Finding the biaxial strain in the (0001) plane that gives ZnCdO2 (P3m1) the wanted density

To find out at which biaxial strain in the (0001) plane the density of ZnCdO2 (P3m1) equals 5.972 g/cm³ within 0.005 g/cm³, a series of SevenNet-l3i5 runs was made in SevenNet. Keep in mind that results exist only at -1.5, -1, -0.5 and 0 %.

The first run, at 0 %, gives 5.941 g/cm³. So far the result is too low. We know that stretching a crystal usually lowers its density, so the search moves to -0.5 %. That run gives 5.971 g/cm³. That is within the tolerance, so the search stops here.